The target is a volume per atom of 10.905 Å³ for Si6SnC7 (R3m), with a tolerance of 0.009 Å³. We vary the strain along [0001] under uniaxial stress and calculate each setting with PBEsol in VASP 6.6.1. For this question the available settings are -2.25, -1.5, -0.75 and 0 %. Intermediate values cannot be run.

The first run, at 0 %, gives 11.098 Å³. The result so far is too high, and stretching a crystal usually gives it more volume. On that basis the search continues with -1.5 %, which returns 10.971 Å³. Following a straight line through the last two runs leads to roughly -2.28 %. The closest available setting, -2.25 %, yields 10.909 Å³. With this result inside the tolerance, the search is complete. It took three runs in total.

For reference, every run is collected in the following table in the order it was carried out.

```
strain (%)  volume per atom (Å³)
0                         11.098
-1.5                      10.971
-2.25                     10.909
```